# Matching a prescribed density within a set of crystals of space group I4/mmm

Which of 9 crystals of space group I4/mmm has a density of 8.8 g/cm³, within 0.2 g/cm³? We calculate density for one candidate at a time, at the PBE level with VASP 6.6.1. The table below lists the known mean atomic mass of every candidate.

```
candidate  mean atomic mass (u)
P2Te                         63
Mg3SnN2                      37
Li2TaO3                      40
Al4Cu                        34
Li2O                         10
Mo3Si                        79
Ca5GeN2                      38
Sc2I                         72
RbGe2                        77
```

Among crystals of space group I4/mmm, a higher mean atomic mass has mostly gone with a higher density in earlier results. The choice of candidates follows this trend.

1. First in line is Sc2I, with a density of 4.5 g/cm³.
2. A higher mean atomic mass is needed, and Mo3Si (79 u) is calculated next, returning 8.8 g/cm³.

Since this agrees with the target of 8.8 g/cm³, the search ends with this crystal.